The aim here is to find, among 12 crystals of two elements, one with a Debye temperature of 413.51 K to within 9.00 K. Each candidate gets its own rVV10 calculation in the unnamed code, one after the other. We already have the mean nearest-neighbour distance for all candidates from earlier work, as follows.

| candidate | structure | mean nearest-neighbour distance (Å) |
|---|---|---|
| PdS2 | Pbca | 2.202 |
| MgAu | CsCl type | 2.876 |
| V2O5 | P-1 | 1.686 |
| GeS | rock salt | 2.754 |
| ZrSe2 | I4_1/amd | 2.695 |
| TeSe | C2 | 2.690 |
| GeTe | R3m | 2.873 |
| GeSe | rock salt | 2.869 |
| CdTe | rock salt | 3.081 |
| MoTe2 | Pa-3 | 2.824 |
| Ta2O5 | C2/m | 1.931 |
| GeSe | R3m | 2.692 |

In earlier results for crystals of two elements, those with a larger mean nearest-neighbour distance have tended to show a lower Debye temperature, and we use that to choose the next candidate. Our first calculation, for GeTe, gives 207.43 K. To bring the value up to the target, we chose a crystal with a smaller mean nearest-neighbour distance, namely Ta2O5 at 1.931 Å. The result is 383.51 K. A linear estimate from the last two results points to a mean nearest-neighbour distance near 1.771 Å. The nearest remaining candidate is V2O5 (1.686 Å), which gives 412.99 K. This is the one we were looking for, found after three runs.